# Screening crystals of three elements by maximum zone-centre phonon frequency without LO shift

There are 15 crystals of three elements to choose from. We want one whose maximum zone-centre phonon frequency without LO shift is 177.1 cm⁻¹, within 20.0 cm⁻¹, and we calculate one candidate at a time with r2SCAN in the unnamed code.

The volume per atom of each candidate has been calculated before. These results are collected below.

| candidate | volume per atom (Å³) |
|---|---|
| Zn2Cd3Te5 (R3m) | 32.52 |
| ScAl5N6 (P3m1) | 11.03 |
| Cu2AgRu (P4/mmm) | 13.49 |
| AlGaS5 (I-4) | 21.20 |
| TlCuSe2 (I-42d) | 25.70 |
| CsTaO3 (cubic perovskite) | 13.89 |
| GaFe2Pt (F-43m) | 13.24 |
| MgHfO3 (R3c) | 11.36 |
| Zn6SnO8 (Fm-3m) | 10.64 |
| TiTaN (P4/nmm) | 12.59 |
| ZrTiS4 (P2/c) | 22.13 |
| TaSiC2 (P6_3mc) | 12.29 |
| Co2SiGe (P2_1) | 11.25 |
| InCu2Sn (P-6m2) | 18.44 |
| Al5As2P3 (I-4m2) | 21.45 |

A trend from earlier results guides the choice. Among crystals of three elements, those whose volume per atom is larger mostly have a maximum zone-centre phonon frequency without LO shift that is lower. We start the search with TaSiC2 and obtain 721.7 cm⁻¹. That is too high, so next we pick a crystal with a larger volume per atom: TlCuSe2, at 25.70 Å³. It gives 191.2 cm⁻¹. The result lies within the tolerance, so we have found the crystal we wanted after two runs.